Matching a wanted effective electron mass among crystals that contain aluminium

Among 8 crystals that contain aluminium, one is sought whose effective electron mass is 0.42 mₑ, within 0.01 mₑ. Each candidate is calculated in turn, using PBEsol in the unnamed plane-wave code. Below, the minimum direct gap of each candidate is given. All values stem from earlier calculations.

| candidate | minimum direct gap (eV) |
|---|---|
| LiAl2AgS4 (I-4) | 2.854 |
| Al6As5P (P3m1) | 1.695 |
| Al3Sb2P (Imm2) | 0.796 |
| Al3InSb2As2 (C2) | 1.038 |
| Al5In3Sb8 (Cm) | 0.685 |
| ZnAlNO (Pca2_1) | 2.216 |
| Sc4AlBN6 (P3m1) | 2.474 |
| Ba2Al3GaO8 (P3) | 3.937 |

Earlier work on crystals that contain aluminium gives a rule. A larger minimum direct gap mostly means a larger effective electron mass. The search follows this rule.

1. First, Sc4AlBN6 is calculated. The result is 0.38 mₑ.
2. The result is too low. The next candidate is LiAl2AgS4, with a larger minimum direct gap of 2.854 eV. It gives 0.27 mₑ.
3. Against the rule of thumb, LiAl2AgS4 moved the result away from the target. So the minimum direct gap is only a rough guide. The search goes on. Since the value is below the target, a crystal with a larger minimum direct gap comes next. Ba2Al3GaO8, whose minimum direct gap is 3.937 eV, yields 0.42 mₑ.

The value is close enough to 0.42 mₑ. This crystal is therefore the answer.